# Setting the mean nearest-neighbour distance of VAlO3 (R32) by varying the biaxial strain in the (0001) plane

For VAlO3 (R32), the mean nearest-neighbour distance depends on the biaxial strain in the (0001) plane. The aim is a mean nearest-neighbour distance of 1.956 Å, within 0.001 Å. We calculate it with MACE-MPA-0 in MACE 0.3.16. Calculations are available only at the following settings: 0, +0.5, +1 and +1.5 %.

The search starts at 0 %, which gives 1.940 Å. So far the result is too low. It is known that stretching a crystal usually moves its atoms apart. The search therefore moves to +0.5 %. The value there is 1.945 Å.

On a linear estimate, the target lies at about +1.60 %. The nearest setting we can use is +1.5 %. There the value is 1.955 Å. The target of 1.956 Å is thus met. The search required three runs.